Tuning the density of SrPbF4 (R-3m) by biaxial strain in the (0001) plane

Calculations with MACE-MPA-0 in MACE serve to establish the biaxial strain in the (0001) plane at which SrPbF4 (R-3m) attains a density of 5.774 g/cm³, within 0.010 g/cm³. The available runs are restricted to the settings -2, -1, 0, +1 and +2 %.

A first calculation at 0 % gives 5.866 g/cm³. The last value was too high. Because stretching a crystal usually lowers its density, the search continued at +1 %, where the value is 5.808 g/cm³.

From the last two runs, a linear estimate puts the target at approximately +1.6 %. The next run is therefore at +2 %, the nearest setting available, and gives 5.749 g/cm³. No setting meets the tolerance. The target of 5.774 g/cm³ lies between the results for the neighbouring settings +1 % and +2 %, but neither is close enough. The nearer of the two is +2 %, with 5.749 g/cm³. Linear interpolation between the two results reaches the target at about +1.6 %.